### Looking among crystals that contain cadmium for one with a given mean nearest-neighbour distance

Among 11 crystals that contain cadmium, which one reaches a mean nearest-neighbour distance of 2.64 Å, within 0.03 Å? Candidates are calculated one by one with r2SCAN in GPAW 26.7.0.

For all candidates, the mean atomic mass is known beforehand:

```json
[
  {"candidate": "MgCdSe2", "structure": "P-6m2", "mean atomic mass (u)": 73.7},
  {"candidate": "BaCdAsF", "structure": "P4/nmm", "mean atomic mass (u)": 85.9},
  {"candidate": "Cd2SeS", "structure": "R3m", "mean atomic mass (u)": 84.0},
  {"candidate": "Cd4Hg2Se5S", "structure": "P3m1", "mean atomic mass (u)": 106.5},
  {"candidate": "CdCu5", "structure": "P6/mmm", "mean atomic mass (u)": 71.7},
  {"candidate": "ZnCd2SeS2", "structure": "P3m1", "mean atomic mass (u)": 72.2},
  {"candidate": "ZnCdCu2O4", "structure": "Pm", "mean atomic mass (u)": 46.1},
  {"candidate": "Cs2Cd2Br3Cl3", "structure": "R-3m", "mean atomic mass (u)": 83.7},
  {"candidate": "Y2CdSe4", "structure": "spinel", "mean atomic mass (u)": 86.6},
  {"candidate": "AlCdSbS", "structure": "R3m", "mean atomic mass (u)": 73.3},
  {"candidate": "CaMg2CdO4", "structure": "Cm", "mean atomic mass (u)": 33.1}
]
```

The choice is guided by a trend seen in earlier results for crystals that contain cadmium: a higher mean atomic mass mostly goes with a larger mean nearest-neighbour distance.

I began with ZnCdCu2O4 and got a mean nearest-neighbour distance of 1.97 Å.

The value falls short, so the choice falls on BaCdAsF, which has a higher mean atomic mass of 85.9 u. It gives 2.72 Å.

Based on a straight line through the previous two results, a mean atomic mass of about 81.7 u should do it. That makes Cs2Cd2Br3Cl3 (83.7 u) the best choice left, and it gives 2.91 Å.

That moved away from the target for Cs2Cd2Br3Cl3, so the rule based on mean atomic mass clearly has limits. With the last result too high, CdCu5 follows (mean atomic mass 71.7 u, which is lower), and it gives 2.50 Å.

The last two results, joined by a straight line, reach the target at a mean atomic mass of about 75.8 u. So next is MgCdSe2, with 73.7 u, giving 2.63 Å.

This crystal matches 2.64 Å within tolerance, which ends the search.